Among 12 crystals that contain silicon, the search looks for a shear modulus of 27.7 GPa, within 3.0 GPa. Each candidate receives its own calculation with PET-MAD-S 1.6 in UPET. Each candidate already has a calculated volume per atom from earlier work, listed here:

| candidate | structure | volume per atom (Å³) |
|---|---|---|
| Zr4Si7Ge | Cm | 16.96 |
| Cu2HgSiTe3Se | Cc | 27.00 |
| TaPtSi2 | Pmn2_1 | 15.84 |
| Ba3SrSi4N8 | Cm | 14.91 |
| ZrHfTiWSi8 | P2 | 14.88 |
| Sr6SiSN2 | P4/mmm | 26.30 |
| WSiC2 | R3m | 11.40 |
| SiGe | Pmma | 21.40 |
| SiGe3Sn2 | Cmc2_1 | 26.07 |
| Cu12SiGeSn2 | Fmm2 | 13.03 |
| SiGe5 | P2_1 | 20.36 |
| ZrHfSi2S8 | P422 | 18.57 |

Among crystals that contain silicon, a larger volume per atom mostly goes with a lower shear modulus, according to earlier results. The search uses this to choose candidates. The first candidate is WSiC2. Its shear modulus is 112.6 GPa. That is too high, so the next candidate has a larger volume per atom: Sr6SiSN2, with a volume per atom of 26.30 Å³. It gives 28.6 GPa. This crystal is the one the search looks for, so the search stops here.